The density of Ga2O3 (C2/m) should come to 5.749 g/cm³ (tolerance 0.010 g/cm³). The biaxial strain in the (010) plane is varied, and each setting is calculated with PET-OMat-S in UPET 0.3.1. We can set up runs at -3, -2, -1 and 0 % and at no other setting.

The first setting tried is 0 %, which gives 5.660 g/cm³.
Current value too low. As stretching a crystal usually lowers its density, −2 % is the setting to try now. It gives 5.823 g/cm³.
The last two runs, joined by a straight line, put the target near −1.1 %. Next is −1 %, the nearest available, with 5.742 g/cm³.
Target reached, and the search ends after three runs.